Search among crystals of space group Amm2 that contain selenium for a specified minimum direct gap

Among 9 crystals of space group Amm2 that contain selenium, the one with a minimum direct gap of 1.296 eV, within 0.030 eV, was sought. The minimum direct gap was calculated for one candidate at a time at the PBE level with GPAW.

Values of the mean atomic mass, available for all candidates beforehand, are collected below.

| candidate | mean atomic mass (u) |
|---|---|
| Ga4Au4TeSe6S | 106.3 |
| MgCd3Se4 | 84.7 |
| Na4SeS | 33.8 |
| La4Se3S2O2 | 80.8 |
| CaTiSeO2 | 39.8 |
| TiPbSe3 | 98.4 |
| Mg2Cd2Te3Se | 91.9 |
| CaZn3Se4 | 69.0 |
| Zn3CdSe4 | 78.1 |

The choice of the next candidate was based on earlier results for crystals of space group Amm2 that contain selenium, according to which a higher mean atomic mass is mostly accompanied by a smaller minimum direct gap. Initially, Na4SeS was calculated, and its minimum direct gap was found to be 1.380 eV. As the value was too high, CaZn3Se4 was taken next because of its higher mean atomic mass of 69.0 u. A value of 1.292 eV was obtained. This crystal matches the target of 1.296 eV within the tolerance and was accordingly taken as the result of the search.